### Step by step: choosing the biaxial strain in the (001) plane for a wanted in-plane stress in NaBiS2 (I4_1/amd)

Suppose we need the in-plane stress of NaBiS2 (I4_1/amd) to be -3.514 GPa, to within 0.300 GPa. At which biaxial strain in the (001) plane does that happen? Calculations with PET-MAD-S 1.6 in UPET 0.3.1 can tell us. In this tutorial, the only settings we can run are -2, -1, +1 and +2 %.

The first calculation, at -1 %, gives -1.651 GPa.

So far the value is too high. Since more stretching needs more tensile stress, the next setting should lie on the side this points to, so we try -2 %. It gives -3.491 GPa.

This result is close enough to the target of -3.514 GPa, and the search stops here after two runs.